**Lattice parameter a of Si5Ge4Sn3C4 (P3m1) as a function of pressure**

At which pressure does the lattice parameter a of Si5Ge4Sn3C4 (P3m1) reach 3.54 Å, to within 0.01 Å? Calculations with r2SCAN in VASP 6.6.1 answer this. The choice is restricted to 0, 2.5, 5, 7.5 and 10 GPa.

At 5 GPa, the first calculation gives 3.59 Å. 7.5 GPa is tried next because the value so far is too high and pressure usually shortens the lattice parameters. The result is 3.57 Å. A straight line through the two latest points meets the target at roughly 11.2 GPa. Next is 10 GPa, the nearest available, giving 3.54 Å. This lies close enough to the target of 3.54 Å, and the search stops after three runs.